Problem: which of 10 films that contain arsenic has an electron affinity of 4.077 eV, to within 0.050 eV? We calculate the electron affinity with LDA in GPAW, one candidate at a time. The structures used here were not relaxed with the same method: they had been relaxed with PBEsol beforehand.

Earlier calculations give the band gap of each candidate, as listed in the table below.

```json
[
  {"candidate": "Al4As3N(10-10)", "crystal structure": "–", "film": "14 Å, N at the surface", "band gap (eV)": 0.82},
  {"candidate": "Ga2SbAs(11-20)", "crystal structure": "R3m", "film": "4.2 Å", "band gap (eV)": 1.16},
  {"candidate": "Ga3AsP2(010)", "crystal structure": "Cm", "film": "5.8 Å", "band gap (eV)": 0.30},
  {"candidate": "In3Sb2As(100)", "crystal structure": "I-4m2", "film": "9.1 Å", "band gap (eV)": 0.54},
  {"candidate": "AlGaAsN(11-20)", "crystal structure": "R3m", "film": "5.3 Å", "band gap (eV)": 0.52},
  {"candidate": "Ga3InSb2AsP(010)", "crystal structure": "Cm", "film": "4.2 Å", "band gap (eV)": 1.32},
  {"candidate": "AlAs(10-10)", "crystal structure": "–", "film": "14 Å, As at the surface", "band gap (eV)": 1.42},
  {"candidate": "Al2InAs2P(100)", "crystal structure": "I-4m2", "film": "4.1 Å", "band gap (eV)": 1.50},
  {"candidate": "AlGa2As2P(010)", "crystal structure": "Imm2", "film": "5.9 Å", "band gap (eV)": 0.30},
  {"candidate": "Al2GaAs2P(11-20)", "crystal structure": "P3m1", "film": "7.9 Å", "band gap (eV)": 1.07}
]
```

In earlier work on films that contain arsenic, crystals with a larger band gap mostly had a smaller electron affinity. We rely on this trend, within films that contain arsenic, to pick the next candidate.

1. We start with Ga3AsP2(010) and obtain 5.199 eV.
2. The value exceeds the target, so Ga3InSb2AsP(010), with a larger band gap of 1.32 eV, comes next and gives 3.802 eV.
3. A straight line through the last two results puts the target at a band gap of about 1.12 eV. Of the crystals left, Ga2SbAs(11-20) comes nearest (1.16 eV), and it gives 4.063 eV.

So this is the crystal we were looking for.